This section determines the pressure for which the Grüneisen parameter of Ge (diamond) is 0.637 within 0.010. All runs use PBEsol in VASP. Runs are available at 0, 1.5, 3, 4.5 and 6 GPa and at no intermediate or further settings.

Starting at 0 GPa, the calculated value is 0.756.

With the first run at the edge of the range giving too high a value, the search could only move in one direction. 1.5 GPa was therefore used next and gave 0.698.

From the last two runs, a linear estimate gives roughly 3.1 GPa. The next run is therefore at 3 GPa, the nearest possible setting, and gives 0.641.

This is sufficiently close to the target of 0.637, so the search ends after three runs.